The question is which pressure brings the lattice parameter a of TiSi (Cmmm) to 3.6223 Å within 0.0020 Å. I calculate this with r2SCAN in VASP. My calculations cover 0, 2.5, 5 and 7.5 GPa and nothing else.

I start at 7.5 GPa, which gives 3.6080 Å. So far the result is too low, and pressure usually shortens the lattice parameters. I therefore tried 2.5 GPa next and got 3.6380 Å. A linear estimate gives about 5.1 GPa. The nearest setting to that is 5 GPa, where the result is 3.6231 Å. This falls within the tolerance, so I ended the search.